### The volume per atom of Ga2AsP (P-4m2) as a function of biaxial strain in the (001) plane

We want to find the biaxial strain in the (001) plane at which Ga2AsP (P-4m2) has a volume per atom of 22.328 Å³, to within 0.050 Å³. The calculations use PBE in VASP. Only the settings 0, +1, +2 and +3 % can actually be computed here.

Starting at 0 %, we obtain 22.236 Å³. So far the result is too low. We know that stretching a crystal usually gives it more volume. That points us to +1 %, and this run gives 22.490 Å³. The results for the neighbouring settings 0 % and +1 % bracket 22.328 Å³, but both fall outside the tolerance. The nearest is 0 %, at 22.236 Å³. If we interpolate in a straight line, the target sits at about +0.4 %.